Among 13 crystals of three elements, one with a minimum direct gap of 0.42 eV, within 0.09 eV, was searched for by calculating candidates one by one with RPBE in GPAW 26.7.0. Each structure had been relaxed with PBE before the present calculations.

Already known for all candidates, the mean atomic mass is shown below.

| candidate | structure | mean atomic mass (u) |
|---|---|---|
| LiInS2 | R3m | 46 |
| TaBiO4 | P-4m2 | 76 |
| Cd4Te3S | P-4m2 | 108 |
| TiGeO4 | Pmn2_1 | 31 |
| ZnBeSe2 | P3m1 | 58 |
| ZrTiO4 | Cmmm | 34 |
| Lu2Si2O7 | C2/m | 47 |
| PtSnSe | P2_13 | 131 |
| HfTi3O8 | Cm | 38 |
| K2PtI6 | Fm-3m | 115 |
| Hf3PtS8 | R-3m | 82 |
| Ge2Bi2Te5 | Cm | 133 |
| Al3Ga5N8 | Cm | 34 |

For crystals of three elements, earlier results indicate that the minimum direct gap is mostly smaller where the mean atomic mass is higher. This served as a guide in the search.

1. Starting with ZrTiO4, we obtain a minimum direct gap of 2.27 eV.
2. Being too high, the value calls for a higher mean atomic mass. For Hf3PtS8, with 82 u, the result is 0.81 eV.
3. With the value above the target, we turned to Cd4Te3S, whose mean atomic mass is higher at 108 u, giving 0.68 eV.
4. Next, K2PtI6 was chosen for its higher mean atomic mass of 115 u, since the previous value was too high. It yields 0.48 eV.

Since its value matches the target of 0.42 eV within the tolerance, this crystal is the one that was looked for.